The pressure is adjusted until the change in volume per atom of Ca2FeMoBi4 (P-4m2) lies within 0.3 % of −5.5 %. Each run uses PBE as implemented in VASP. Each calculation must use one of the settings 1.5, 3, 4.5 and 6 GPa. Settings outside this list are not available.

The initial setting is 6 GPa. It gives −9.8 %. The first run was made at an extreme setting. Its result was too low. This left only the settings on one side as candidates. The next choice was 4.5 GPa, which gave −7.8 %. Drawing a straight line through the last two points places the target near 2.8 GPa. At 3 GPa, the nearest setting, the result is −5.5 %. The target was −5.5 %, and this result lies within the tolerance. The search therefore ends.